## Finding a crystal with a wanted density among crystals that contain hydrogen

Which of 11 crystals that contain hydrogen has a density of 9.88 g/cm³, within 0.20 g/cm³? We calculate the density for one candidate at a time with PET-OMAD-S in UPET. The table gives the known mean atomic mass of each candidate.

| candidate | structure | mean atomic mass (u) |
|---|---|---|
| K4H3Cl | Pm-3m | 24 |
| RbHO | P2_1/m | 34 |
| ScH2 | fluorite | 16 |
| TlH | rock salt | 103 |
| Zr3TiH8 | I4/mmm | 27 |
| NiH | P4_2/mmc | 30 |
| KH | rock salt | 20 |
| PbHCl | P6_3/mmc | 81 |
| PH4F | P6_3mc | 9 |
| CsHF2 | I4/mcm | 43 |
| MgMoH2O5 | P-1 | 22 |

For crystals that contain hydrogen, earlier results show that a higher mean atomic mass mostly goes with a higher density. This guides the choice. First comes Zr3TiH8, with a result of 5.38 g/cm³. That is too low. So we take a crystal with a higher mean atomic mass: PbHCl, at 81 u. It gives 7.10 g/cm³. This lies below the target. We move to a higher mean atomic mass and pick TlH (103 u). It gives 9.85 g/cm³. The target was 9.88 g/cm³, and this crystal meets it. We stop after three runs.